Finding a crystal with the required maximum zone-centre phonon frequency without LO shift among crystals of three elements

The maximum zone-centre phonon frequency without LO shift is to be 694.15 cm⁻¹, within 30.00 cm⁻¹, for one of 10 crystals of three elements. Candidates are calculated singly with HSE06, using the unnamed code. For reference, earlier calculations provide the bulk modulus of every candidate:

```
candidate,structure,bulk modulus (GPa)
HfTaGe,I4/mmm,169
AlCu2Mo,P4/mmm,172
HfTiO4,I4_1md,229
GaAu5P,P4/mmm,116
La2CuPd,P4/mmm,60
Y3Zn2Ag,P4/mmm,63
TaRuGe,P-6m2,246
CuBiO2,R-3m,109
Ti3VC4,I4/mmm,294
InWO4,Cmmm,220
```

Earlier results suggest that, for crystals of three elements, a higher bulk modulus usually comes with a higher maximum zone-centre phonon frequency without LO shift, so we choose accordingly. Starting with CuBiO2, the calculated maximum zone-centre phonon frequency without LO shift is 626.19 cm⁻¹. Below target, so the next candidate has a higher bulk modulus. This is GaAu5P, at 116 GPa, giving 162.80 cm⁻¹. The result for GaAu5P moved away from the target, against the rule of thumb, so the bulk modulus is not all that counts. The search continues. Since the value falls short of the target, we choose a higher bulk modulus: TaRuGe (246 GPa), which gives 276.90 cm⁻¹. Too low. We therefore take Ti3VC4, whose bulk modulus is higher (294 GPa), and obtain 710.66 cm⁻¹. We have found the crystal matching 694.15 cm⁻¹, after four runs.